One of 12 crystals that contain oxygen with a density of 6.64 g/cm³, within a tolerance of 0.20 g/cm³, is sought. The candidates are calculated in turn with r2SCAN, using the unnamed plane-wave code. The candidates are listed below together with their mean atomic mass, which is already known.

| candidate | structure | mean atomic mass (u) |
|---|---|---|
| LaAl2RuO6 | R32 | 39.0 |
| V2O5 | P2_1/c | 26.0 |
| LiAgO | half-Heusler | 43.6 |
| VWO4 | P2_1/m | 49.8 |
| TaNbBi2O10 | Pm | 60.8 |
| NbSn2SbO6 | Pmm2 | 54.8 |
| LaHfAlPbO6 | F-43m | 64.8 |
| ZnO | P6_3/mmc | 40.7 |
| Y2Si2O7 | P2_1/m | 31.5 |
| GeSnO4 | P6_3mc | 42.6 |
| Ti2ZnGeO6 | R3 | 33.0 |
| BaSrCo6O8 | Immm | 44.2 |

The choice is guided by a trend seen in earlier results for crystals that contain oxygen: among them, a higher mean atomic mass mostly goes with a higher density.

The first candidate is LaAl2RuO6, for which a density of 6.19 g/cm³ is obtained. Since the value falls short of the target, a candidate with a higher mean atomic mass is chosen, namely GeSnO4 (42.6 u). The calculation yields 2.89 g/cm³. For GeSnO4, the result departs from the target instead of approaching it. The mean atomic mass therefore cannot be the sole guide, and the search goes on. A crystal with a higher mean atomic mass is needed because the last value is too low. The choice falls on LaHfAlPbO6 (mean atomic mass 64.8 u), which gives 8.71 g/cm³. A straight line through the last two points meets the target at a mean atomic mass of about 56.9 u. The candidate nearest to this among those left is NbSn2SbO6 (54.8 u), which gives 6.05 g/cm³. A linear estimate from the last two results puts the target at a mean atomic mass of about 57.0 u. The closest remaining candidate is TaNbBi2O10 (60.8 u), for which 6.74 g/cm³ is obtained. The target of 6.64 g/cm³ is met within the tolerance, and the search among the crystals ends here.